Among crystals that contain magnesium, one with the right electron mean free path at 300 K

To find which of 14 crystals that contain magnesium reaches an electron mean free path at 300 K of 4.08 nm, to within 0.50 nm, the candidates go through r2SCAN calculations in the unnamed plane-wave code one at a time. Each candidate's Drude plasma energy has been calculated before. The values are as follows.

| candidate | Drude plasma energy (eV) |
|---|---|
| BaMgIn3 (I-4m2) | 3.97 |
| Ca3MgO (Pm-3m) | 3.87 |
| MgScZn2 (Heusler) | 5.68 |
| Y3Mg2Sn (P-3m1) | 2.47 |
| LiMg (CsCl type) | 7.28 |
| Sr3MgO (Pm-3m) | 3.11 |
| MgScAu2 (Heusler) | 6.71 |
| La3MgO (Pm-3m) | 4.36 |
| Ba3MgO (Pm-3m) | 3.16 |
| MgAu (CsCl type) | 8.99 |
| Mg2InN (R-3m) | 5.10 |
| BaMgGa3 (I-4m2) | 4.08 |
| MgZr2Ti (P4/mmm) | 3.51 |
| MgB2 (P6/mmm) | 7.09 |

Earlier results for crystals that contain magnesium show that those with a higher Drude plasma energy mostly have a longer electron mean free path at 300 K. This guides the choice of the next candidate.

First up is Mg2InN, which gives 6.33 nm. The result is too high. Aiming lower, we pick a candidate with a lower Drude plasma energy, namely BaMgGa3 with 4.08 eV, and obtain 6.69 nm. The value for BaMgGa3 moves the wrong way, showing that more than Drude plasma energy matters. The search carries on. Since the result is too high, the search turns to Ba3MgO, whose Drude plasma energy is lower at 3.16 eV. Its result is 4.00 nm. The value lies within the tolerance, which makes this crystal the answer to the search.